We look for a crystal with a density of states near the Fermi level of 1.5 states/eV per atom within 0.1 states/eV per atom among 9 crystals that contain cerium. Each candidate gets its own PBEsol calculation in the unnamed plane-wave code. For each candidate, the table gives the mean nearest-neighbour distance known from earlier calculations.

```
candidate          mean nearest-neighbour distance (Å)
CeHgPd (P-62m)                                  2.8817
CeIr5 (P6/mmm)                                  2.6900
CeAl4 (I4/mmm)                                  2.6887
RbCeSeO (Pmm2)                                  2.5448
CeRu2Si2 (I4/mmm)                               2.5298
CeMgPd (P-62m)                                  2.8547
CeCdPd (P-62m)                                  2.8677
Li2CeYSe4 (C2/m)                                2.7807
Ca3Ce3CdPb (R-3m)                               3.3672
```

Earlier results on crystals that contain cerium guide the search. In that group, crystals whose mean nearest-neighbour distance is larger mostly have a higher density of states near the Fermi level.

The search begins with CeHgPd and obtains 2.6 states/eV per atom. The result exceeds the target. Next comes CeRu2Si2, whose mean nearest-neighbour distance is smaller at 2.5298 Å, and it yields 1.1 states/eV per atom. A straight line through the last two results places the target at a mean nearest-neighbour distance of about 2.6236 Å. Among the remaining candidates, CeAl4 comes nearest, with 2.6887 Å, and gives 1.5 states/eV per atom. That matches the target 1.5 states/eV per atom within the tolerance, and the search stops at this crystal after three runs.